Using revPBE+D3(BJ) in CP2K 2026.2, we looked for the biaxial strain in the (001) plane at which the volume per atom of SiGeSn2O8 (P2/m) equals 10.83 Å³ to within 0.02 Å³. Runs are only possible at the following settings: 0, +1.5, +3 and +4.5 %.

Starting from +4.5 %, the result is 10.97 Å³.

Our current value is too high. Physics points the way here: stretching a crystal usually gives it more volume. Following that, we moved to +3 % and obtained 10.82 Å³. The result is within the tolerance, which completes the search after two runs.